Task: find which of 10 crystals that contain chromium has a density of 5.301 g/cm³, within 0.200 g/cm³. Density calculated one candidate at a time with PBE in VASP. Mean atomic mass is available for every candidate:

```
candidate    structure  mean atomic mass (u)
CrAl3       Cu3Au type                 33.24
Ta3Cr3C4          P3m1                 74.69
Cr2AlC        P6_3/mmc                 35.75
LaCrAsO         P4/nmm                 70.46
Ti2CrMo5N8        P3m1                 46.22
KCrF3             C2/m                 29.62
TiCr2Si6          C222                 35.60
CaCrO2          P4/mmm                 31.02
MnCrP2           P-3m1                 42.22
VCrN2             Pmm2                 32.74
```

Among crystals that contain chromium, those with a higher mean atomic mass have mostly had a higher density in earlier results, so the search uses mean atomic mass as a guide.

MnCrP2 first. Result 5.652 g/cm³. Too high, so the search moves to a lower mean atomic mass. Cr2AlC, with 35.75 u, gives 5.350 g/cm³. That meets the target of 5.301 g/cm³, so this crystal is the one looked for. Stopped after two runs.